We ask at which strain along [0001] under uniaxial stress the uniaxial stress of GaIn2SbAs2 (P3m1) reaches 0.86 GPa, within 0.08 GPa, and answer this with calculations using SevenNet-0 in SevenNet 0.13.0. Runs are available at -1.6, -0.8, +0.8 and +1.6 % and at no other settings.

The search starts at −0.8 %, where the result is −0.42 GPa.

The current result is too low, and more stretching needs more tensile stress. The next run therefore uses +1.6 % and yields 0.85 GPa. The value now falls within the tolerance, which ends the search after two runs.